# Search among crystals of space group P-6m2 for a specified mean nearest-neighbour distance

The aim is to identify, among 13 crystals of space group P-6m2, one whose mean nearest-neighbour distance equals 2.203 Å within 0.040 Å. Each candidate is calculated separately in GPAW 26.7.0 using PBE. For all candidates, the mean atomic mass is available in advance, as shown below.

```
candidate     mean atomic mass (u)
Cs3HBr2                         93
Na2SrSnO4                       40
HfGaAu                         148
BaNa2SnO4                       46
KSnAsCl2                        61
Ba2Zr2Te3Se3                   108
BaScSiH                         53
Ge2Sn                           88
Y2MgTiS6                        44
InTlCo2Cu2                      94
TaCrC2                          64
LiZnB2                          23
TiAl2Ag                         52
```

Previous results for crystals of space group P-6m2 suggest that the mean nearest-neighbour distance is mostly larger when the mean atomic mass is higher, and the candidates are chosen accordingly.

LiZnB2 is taken as the starting candidate, and its mean nearest-neighbour distance is found to be 1.923 Å. This lies below the target. With its higher mean atomic mass of 46 u, BaNa2SnO4 is calculated next and gives 2.197 Å. This lies within the tolerance around the target of 2.203 Å, so this crystal is the one sought. The search required two runs.